## ZnCdTe2 (P-4m2): pressure required for a given density

Question: at which pressure does the density of ZnCdTe2 (P-4m2) reach 6.150 g/cm³, within 0.020 g/cm³? Answered by calculations with MACE-MPA-0+D3(BJ) in MACE 0.3.16. Only the settings 0, 1.5, 3 and 4.5 GPa are available for calculation.

Starting at 1.5 GPa: 5.839 g/cm³.
It is known that pressure raises the density. With the value too low, the search moves to 4.5 GPa, which gives 6.138 g/cm³.
This is close enough to the target, and the search ends here after two runs.